# A search among crystals of space group P-4m2 for a chosen density

Which of 11 crystals of space group P-4m2 has a density of 5.45 g/cm³, within 0.10 g/cm³? The density is calculated for one candidate at a time, with PBE in VASP 6.6.1.

Each candidate comes with a known mean atomic mass:

| candidate | mean atomic mass (u) |
|---|---|
| AlBBi2 | 114 |
| Ge3Te2S | 84 |
| Ti4Bi2Te | 105 |
| Ga3InAs4 | 78 |
| ZnSnN2 | 53 |
| CdSiSb2 | 96 |
| InBBi2 | 136 |
| GaBBi2 | 125 |
| GaAlN2 | 31 |
| Sc2BSb3 | 78 |
| AlAs4 | 65 |

Earlier results for crystals of space group P-4m2 show a trend. Those with a higher mean atomic mass mostly have a higher density. This guides the choice. Candidate one is InBBi2. Its calculated density is 7.54 g/cm³. That is too high. So a crystal with a lower mean atomic mass comes next: Ge3Te2S, whose mean atomic mass is 84 u. It gives 5.41 g/cm³. The result matches 5.45 g/cm³ within the tolerance. The search among the crystals stops here.